So, for SnO2 (Pbcn): which biaxial strain in the (010) plane brings its strain normal to the plane to -1.70 %, to within 0.20 %? We'll work it out with PET-MAD-S 1.6, using UPET 0.3.1. We can only run it at -2, -1, +1 and +2 %, so those are the settings to pick from.

The first run, at -2 %, gives 2.06 %. So far the result is too high. The physics helps here: a crystal that is stretched in a plane usually gets thinner across it. Following that, we pick +1 %, which comes out at -0.88 %. From a straight line through the last two runs, the target should be around +1.8 %. We run at +2 %, the nearest available setting, and get -1.74 %. This is close enough to -1.70 %, within the tolerance, so the search is done after three runs.

All the runs we just went through are collected below, in the order they were made.

| strain (%) | normal strain (%) |
|---|---|
| -2 | 2.06 |
| 1 | -0.88 |
| 2 | -1.74 |